The aim is to establish, by PBEsol calculations in the unnamed plane-wave code, the biaxial strain in the (100) plane at which the minimum direct gap of Ga2AsP (P-4m2) equals 0.86 eV to within 0.01 eV. Only the settings -0.5, 0, +0.5 and +1 % are available for calculation.

The first run, at 0 %, gives 1.05 eV. Too high, and the direction is not yet known, so a second point was taken at +0.5 %, giving 0.95 eV. On a linear estimate the target lies at roughly +0.95 %, so the next run was at +1 %. It gives 0.86 eV. The result is within tolerance of the target of 0.86 eV, and the search closes here.